### Locating the share of F replaced by H at which CsF (rock salt) attains a prescribed lattice parameter a

For CsF (rock salt), the aim is to find the share of F replaced by H at which the lattice parameter a comes to 6.246 Å within 0.020 Å. Calculations with PBEsol, carried out in VASP, settle the matter. The calculations, however, can be carried out only at the settings 0, 25, 50, 75 and 100 %, and the answer must therefore be sought among these values.

The search opens with a run at 25 %, which gives 6.003 Å. This is too low, and since a single run does not show which way to go, a second run is made at 0 %. It gives 5.957 Å. The last step went the wrong way, so the next run is made on the other side, at 75 %. It gives 6.145 Å. The direction was right but the step too small, so the next run is made further on, at 100 %, and gives 6.259 Å. The value is within the tolerance, so the search stops at this point. If one interpolates between the runs, the value of exactly 6.246 Å corresponds to about 97.1 %.

For reference, the table below lists every run discussed so far, arranged in the sequence in which each was made.

| share replaced (%) | a (Å) |
|---|---|
| 25 | 6.003 |
| 0 | 5.957 |
| 75 | 6.145 |
| 100 | 6.259 |